The question is which share of Ru replaced by Ir gives Al6NiRh3Ru2 (Pmmm) a density of 9.2 g/cm³, to within 0.1 g/cm³. I answered it with r2SCAN calculations in the unnamed code. Runs are only available at 0, 25, 50, 75 and 100 %.

First run at 100 %, result 9.7 g/cm³. The value from the first run, at the edge of the available settings, is too high. That leaves one direction only, and 50 % gives 8.7 g/cm³.

A linear estimate from the last two runs points to about 75 %, so I ran the nearest setting, 75 %: 9.2 g/cm³. That meets the target of 9.2 g/cm³ within the tolerance, so no further runs are needed.

Every run above is in the table below, in the order it was made.

```
share replaced (%),density (g/cm³)
100,9.7
50,8.7
75,9.2
```